A search among crystals of space group R-3m for a chosen minimum direct gap

Among 13 crystals of space group R-3m, a crystal with a minimum direct gap of 1.9 eV, within 0.2 eV, was sought. Candidates were calculated one after another with LDA in VASP. Before these calculations, the structures had been relaxed using PBEsol. Each candidate's mean atomic mass was available in advance and is shown in the table below.

```
candidate	mean atomic mass (u)
SrCdF4	46.00
MgZnO2	30.42
Pb2TeS	143.51
Ti3Zn2O8	30.95
Y3AlN4	43.72
NaBiS2	74.02
InOF	49.94
InCuO2	52.59
CaPbS2	77.85
ZrRuN2	55.08
SiGe	50.36
NaScO2	24.99
SiGe3	61.49
```

Among crystals of space group R-3m, earlier results had shown that a higher mean atomic mass was mostly accompanied by a smaller minimum direct gap. I used this to choose the next candidate.

1. The calculation for SiGe, the first candidate, gave 0.4 eV.
2. The result was too low. A candidate with a lower mean atomic mass was therefore chosen, NaScO2 at 24.99 u, and it gave 4.6 eV.
3. A straight line through the last two results gave about 41.30 u for the mean atomic mass at the target. The candidate left closest to this was Y3AlN4, at 43.72 u, and it gave 1.0 eV.
4. To bring the value up, the search moved to a lower mean atomic mass: MgZnO2, with 30.42 u, gave 2.9 eV.
5. The last two results, joined by a straight line, pointed to a mean atomic mass of about 37.42 u. The nearest remaining candidate, Ti3Zn2O8 with 30.95 u, gave 2.0 eV.

After five runs, Ti3Zn2O8 was found to meet the target with 2.0 eV.